At which biaxial strain in the (010) plane does the strain normal to the plane of SiO2 (C2/c) hit −0.759 %, within 0.080 %? We find out by running MACE-MPA-0 calculations in MACE 0.3.16. The choice is restricted to the settings we can actually run, which are -1.6, -0.8, +0.8 and +1.6 %.

We start at −0.8 % and get −0.353 %. Too high so far. One run is not enough to know which way to go, so a second one at +0.8 % follows, giving 0.350 %. The straight line through the two most recent runs hits the target around −1.72 %. At −1.6 %, the nearest available setting, we get −0.717 %. That is inside the tolerance, so the search stops here after three runs.